Screening crystals that contain gallium for a particular formation energy

The task is to find, among 13 crystals that contain gallium, one whose formation energy equals −0.2117 eV/atom to within 0.0400 eV/atom. Candidates are calculated one after another with r2SCAN, using VASP 6.6.1.

For each candidate, the volume per atom is already known from previous calculations:

```json
[
  {"candidate": "GaIn3S6", "structure": "P1", "volume per atom (Å³)": 25.709},
  {"candidate": "AlGaPN", "structure": "Pmn2_1", "volume per atom (Å³)": 15.249},
  {"candidate": "GaInTe2", "structure": "R-3m", "volume per atom (Å³)": 27.802},
  {"candidate": "TiGaNi", "structure": "P-62m", "volume per atom (Å³)": 13.646},
  {"candidate": "GaAgHg2Se3S", "structure": "Cm", "volume per atom (Å³)": 26.284},
  {"candidate": "GaSi", "structure": "rock salt", "volume per atom (Å³)": 17.518},
  {"candidate": "Ga4Sb2AsP", "structure": "Cm", "volume per atom (Å³)": 25.095},
  {"candidate": "HfGa2Cu2SnO8", "structure": "Imm2", "volume per atom (Å³)": 11.575},
  {"candidate": "GaIn5Sb6", "structure": "Cm", "volume per atom (Å³)": 34.159},
  {"candidate": "GaSb2AsP2", "structure": "Imm2", "volume per atom (Å³)": 26.317},
  {"candidate": "Ga4In2As3P3", "structure": "Cm", "volume per atom (Å³)": 23.228},
  {"candidate": "Ga3InSb3As", "structure": "Amm2", "volume per atom (Å³)": 28.958},
  {"candidate": "AlGa2Co3", "structure": "I4/mmm", "volume per atom (Å³)": 11.398}
]
```

In crystals that contain gallium, as earlier calculations show, a larger volume per atom mostly coincides with a higher formation energy. The search takes this tendency as its guide.

Beginning with Ga4Sb2AsP, the formation energy is found to be −0.2949 eV/atom. The last result lies below the target, which points to a crystal with a larger volume per atom. GaAgHg2Se3S, at 26.284 Å³, produces −0.3923 eV/atom. Despite its volume per atom, GaAgHg2Se3S leaves the value further from the target than before. The guide is imperfect, and the search goes on from here. Since the value is too low, the next candidate should have a larger volume per atom. GaInTe2, with 27.802 Å³, gives −0.3018 eV/atom. Linear estimation gives a volume per atom of about 29.313 Å³ for the target. Among the candidates left, Ga3InSb3As lies nearest at 28.958 Å³, and its result is −0.2147 eV/atom. That matches the target of −0.2117 eV/atom, so this crystal is the one being looked for.